The question is which of 9 crystals with the wurtzite structure has a minimum direct gap of 3.398 eV, within 0.070 eV. I calculate the minimum direct gap with PBE0@PBE in GPAW, one candidate at a time. I relaxed the crystal structures beforehand with LDA, a different method from the one behind these values.

Here is the known mean atomic mass of every candidate.

```
candidate  mean atomic mass (u)
SnC                          65
ZnTe                         96
InP                          73
GaP                          50
AlP                          29
ZnS                          49
ZnO                          41
BP                           21
ZnSe                         72
```

I let earlier results for crystals with the wurtzite structure guide the choice. In those, the minimum direct gap is mostly smaller where the mean atomic mass is higher.

My first calculation is for GaP and gives 2.952 eV. The value is too low. Next is ZnO, with a lower mean atomic mass of 41 u, and it gives 3.378 eV. That is within the tolerance, so this is the crystal the search was for.